### Selection of a candidate from crystals that contain gallium on the basis of formation energy

The aim of this search is to identify, among 11 crystals that contain gallium, one whose formation energy equals -0.271 eV/atom to within 0.010 eV/atom. Each candidate was calculated individually with the unnamed code at the PBEsol level. For all candidates, the mean atomic mass is available beforehand, as listed below.

\begin{tabular}{lrr}
\hline
candidate & structure & mean atomic mass (u) \\
\hline
GaInAs2 & P-4m2 & 83.60 \\
AlGa10InAs2P10 & P1 & 54.11 \\
AlGa2In3As3P3 & Cm & 69.05 \\
Al3Ga2AsP4 & R3m & 41.92 \\
Ga2In3As2P3 & R3m & 72.67 \\
Ga3PN2 & P3m1 & 44.69 \\
Ga3InAs2P2 & P3m1 & 66.97 \\
AlGa5Sb6 & P3m1 & 92.18 \\
Ta2Ga3 & P4/m & 114.21 \\
AlGa3SbAs2P & Cm & 67.34 \\
YGa3N4 & Cm & 44.26 \\
\hline
\end{tabular}

Among crystals that contain gallium, a higher mean atomic mass has in earlier results mostly gone with a higher formation energy. The selection of candidates was guided accordingly.

For AlGa2In3As3P3, taken first, the result is -0.250 eV/atom.

Being above the target, this result points to a lower mean atomic mass. Ga3InAs2P2, with 66.97 u, was therefore calculated next and gives -0.276 eV/atom.

At -0.276 eV/atom, Ga3InAs2P2 fulfils the target of -0.271 eV/atom, and the search ends after two runs.